The task is to find, among 14 crystals that contain selenium, a crystal whose band gap is 3.4 eV to within 0.1 eV. Each candidate is calculated in turn with HSE06+D3, using VASP 6.6.1. The table below lists the mean nearest-neighbour distance of every candidate, taken from earlier calculations.

```
candidate	structure	mean nearest-neighbour distance (Å)
Mg2Al2Se5	P-3m1	2.45
HfSe2	R-3m	2.66
SbAs3Se6	Pmc2_1	2.46
ZrSe2	R-3m	2.68
BiSe2	C2/m	2.59
Zr2Se3S	P-3m1	2.63
Al3InSe4	Cm	2.46
In2Se3	P-3m1	2.69
AsSe2	C2	2.37
Al2TeSe	P-6m2	2.54
GaSe	R-3m	2.45
H4SeC7	Pbca	1.23
ZrSn3Se8	P2/m	2.69
GaSe	P-6m2	2.45
```

Among crystals that contain selenium, earlier results show that the band gap is mostly smaller when the mean nearest-neighbour distance is larger, which gives us a sensible order in which to test the candidates.

1. We begin the search with Al3InSe4, obtaining a band gap of 2.0 eV.
2. That falls short of the target, so we move to AsSe2, which has a smaller mean nearest-neighbour distance of 2.37 Å. The calculation gives 1.9 eV.
3. Contrary to the rule of thumb, AsSe2 takes us further from the target. Clearly the mean nearest-neighbour distance does not decide everything, and the search goes on. Because the value is below the target, we look for a smaller mean nearest-neighbour distance and take H4SeC7 (1.23 Å). Its result is 3.4 eV.

This crystal is therefore the one we were looking for, and the search ends here.